## Finding the share of Hf replaced by Zr that gives HfS (WC type) a desired density

We want to find the share of Hf replaced by Zr at which HfS (WC type) has a density of 5.7 g/cm³, to within 0.2 g/cm³, using PBE calculations in VASP. Calculations are available only at the following settings: 0, 33.3, 66.7 and 100 %.

At 0 %, the first run gives 10.2 g/cm³. Starting at the limit of the range, the first run gave too high a value. The remaining settings all lie on one side of it. Of these, 33.3 % comes next. Its run gives 8.7 g/cm³.

Following a straight line through the previous two results leads to about 100 %, so the next run is at 100 %. It gives 5.7 g/cm³. The result lies within the tolerance of the target value, so no further runs are needed.